The goal is the strain along [001] under uniaxial stress at which Sr2TiNbO6 (P4/mmm) has a density of 5.58 g/cm³, to within 0.01 g/cm³. Runs use PET-OMAD-S in UPET. Runs are only possible at the settings -2, -1, 0, +1 and +2 %.

A first run at +2 % yields 5.44 g/cm³.

So far the result is too low. It is known that stretching a crystal usually lowers its density, so 0 % is the next setting to try. It gives 5.51 g/cm³.

A straight line through the last two runs reaches the target at about -2.0 %. The nearest available setting is -2 %, which gives 5.58 g/cm³.

This meets the target of 5.58 g/cm³ within tolerance, and the search ends after three runs in total.